There are 12 films with (10-10) faces to choose from. We want one with a maximum atomic spin moment of 2.0 μB, give or take 0.1 μB. Each candidate is calculated in turn with PBEsol in GPAW. For each candidate, the density of states near the Fermi level comes from earlier calculations. They are listed here.

| candidate | crystal structure | film | DOS within 0.2 eV of the Fermi level (states/eV per atom) |
|---|---|---|---|
| Fe2Si(10-10) | P-3m1 | 10.1 Å | 0.772 |
| CoNi(10-10) | R-3m | 5.6 Å | 1.381 |
| FePd(10-10) | NiAs type | 6.9 Å | 0.832 |
| CoAg(10-10) | R-3m | 6.2 Å | 1.119 |
| CrPdSb2(10-10) | P-3m1 | 7.1 Å | 0.555 |
| V3P2Se(10-10) | – | 8 Å, Se at the surface | 1.015 |
| Co2Cu(10-10) | P-3m1 | 10.7 Å | 0.892 |
| CoPt(10-10) | R-3m | 6.2 Å | 1.257 |
| CrFeSb2(10-10) | P-3m1 | 10.2 Å | 0.934 |
| CrPtSb2(10-10) | P-3m1 | 14.3 Å | 0.491 |
| Al2CoNiCu2(10-10) | – | 7 Å, Co at the surface | 0.833 |
| MnNiTe2(10-10) | P-3m1 | 3.5 Å | 0.727 |

A rule of thumb guides the next pick. In earlier results for films with (10-10) faces, those with a higher density of states near the Fermi level mostly have a smaller maximum atomic spin moment. We start with MnNiTe2(10-10). The result is 3.7 μB. To bring the value down, we need a higher density of states near the Fermi level. CoPt(10-10) has 1.257 states/eV per atom and gives 2.0 μB. So the search has found its crystal. It took two runs.